### Finding a crystal with a target ionisation energy among films with (11-20) faces that contain tellurium

The aim is to find, among 13 films with (11-20) faces that contain tellurium, one with an ionisation energy of 5.7 eV to within 0.1 eV. Each candidate is calculated in turn with PBEsol in Quantum ESPRESSO 7.5.

Earlier calculations give the band gap of each candidate:

```
candidate,crystal structure,film,band gap (eV)
MnCdTe2(11-20),P-3m1,4.1 Å,0.48
ZnHg4Te5(11-20),R3m,9.1 Å,0.76
AuAsTe2(11-20),P3m1,4.7 Å,0.24
Pb5TeSe2S2(11-20),R-3m,4.3 Å,1.47
Cd5TeSeS3(11-20),R3m,6.4 Å,1.55
LiSbTe2(11-20),P-3m1,8.5 Å,0.58
GeSnTeSe(11-20),R3m,8.4 Å,0.56
Cd2TeSe(11-20),R3m,4.5 Å,1.91
MgCd4Te2Se3(11-20),R3m,6.6 Å,1.60
Hg5Te3Se2(11-20),R3m,6.8 Å,0.66
Pb3TeSeS(11-20),P3m1,10.9 Å,0.59
ZnTe(11-20),wurtzite,4.3 Å,2.76
Zn4CdTe2Se3(11-20),R3m,8.3 Å,1.64
```

The choice is guided by earlier results for films with (11-20) faces that contain tellurium: where the band gap is larger, the ionisation energy is mostly higher as well.

We begin with GeSnTeSe(11-20), which gives 4.7 eV. The value is short of the target, so we pick ZnTe(11-20), whose band gap is larger at 2.76 eV. The calculation gives 5.6 eV. The result is close enough to 5.7 eV, and this crystal completes the search.